This section describes a search: at which thickness of a film with (11-20) faces does the mean nearest-neighbour distance of Ti2Pt2SiGe (R3m) come to 2.4694 Å, within 0.0010 Å? The calculations were done with PBEsol, using the unnamed plane-wave code. We can run the calculation at 4.2, 6.2, 8.3 and 10.4 Å, and at no other setting.

Our starting point is 4.2 Å, which gives 2.4305 Å. Since the first run, at the very edge of the range, fell short of the target, the search could only move one way. The run at 6.2 Å followed and returned 2.4674 Å.

The last step went the right way but not far enough, so we go on to 10.4 Å. It gives 2.4798 Å. With the target between the values at 6.2 Å and 10.4 Å, we choose 8.3 Å next and obtain 2.4701 Å. This meets the target of 2.4694 Å within the tolerance, so no further runs are needed.